Looking among 16 crystals that contain zirconium for a formation energy of −0.8809 eV/atom within 0.1000 eV/atom. Formation energy is calculated for one candidate at a time, with PBEsol in VASP 6.6.1.

The table gives the mean nearest-neighbour distance of each candidate, taken from earlier calculations.

| candidate | mean nearest-neighbour distance (Å) |
|---|---|
| LiZr2BiO6 (C2/m) | 2.004 |
| Zr5WN6 (C2/m) | 2.233 |
| ZrHfGe2O6 (Pmm2) | 2.046 |
| ScZr2B6 (R-3m) | 2.046 |
| ZrTiPb2O6 (P4/mcc) | 2.118 |
| Zr2Hf2CN3 (R-3m) | 2.270 |
| Zr3HfC3N (R3m) | 2.288 |
| ZrTaNb2N4 (P4/mmm) | 2.189 |
| ZrTaW2Si8 (C222) | 2.530 |
| ZrCo2 (cubic Laves) | 2.542 |
| Sr2ZrHfO6 (Amm2) | 2.159 |
| LuZrPt4 (F-43m) | 2.794 |
| ZrVF6 (Fm-3m) | 2.019 |
| Zr2TiN (P6_3/mmc) | 2.452 |
| Zr3Ti2N5 (C2/m) | 2.161 |
| MgZr2ZnO6 (R3) | 2.029 |

In earlier results for crystals that contain zirconium, the formation energy is mostly higher when the mean nearest-neighbour distance is larger. This is used to pick candidates.

1. Start with ZrHfGe2O6. Its formation energy is −2.3778 eV/atom.
2. That is too low, so the next candidate has a larger mean nearest-neighbour distance: Zr2TiN, with 2.452 Å. It gives −0.9211 eV/atom.

This is the crystal sought, found after two runs.